Films with (101) faces with a given work function

Which of 9 films with (101) faces has a work function of 4.913 eV, within 0.040 eV? The work function is calculated for one candidate at a time with r2SCAN in VASP. The table lists the mean nearest-neighbour distance of each candidate as obtained in earlier calculations.

| candidate | crystal structure | film | mean nearest-neighbour distance (Å) |
|---|---|---|---|
| Cd(101) | I4/mmm | 13.9 Å | 2.979 |
| TlNi2S2(101) | I4/mmm | 7.1 Å | 2.301 |
| Zr2Fe(101) | I4/mcm | 8.3 Å | 2.527 |
| Ni2B(101) | I4/mcm | 6.4 Å | 2.018 |
| KNi2Se2(101) | I4/mmm | 3.7 Å | 2.464 |
| Al2Cu(101) | I4/mcm | 9.4 Å | 2.484 |
| W2B(101) | I4/mcm | 3.6 Å | 2.181 |
| TiNiSi4(101) | P4/mmm | 12.6 Å | 2.365 |
| NiMo2(101) | I4/mcm | 9.2 Å | 2.443 |

Earlier results for films with (101) faces show that those with a larger mean nearest-neighbour distance mostly have a smaller work function, which guides the choice of candidates. The first candidate, TlNi2S2(101), gives a work function of 4.800 eV. Since the value is too low, W2B(101) follows, with its smaller mean nearest-neighbour distance of 2.181 Å. The result is 3.965 eV. The result for W2B(101) moved away from the target, against the rule of thumb, so mean nearest-neighbour distance is not the only factor. To raise the result, Ni2B(101), with a smaller mean nearest-neighbour distance of 2.018 Å, is calculated next: 4.891 eV. It is thus the crystal sought, found after three runs.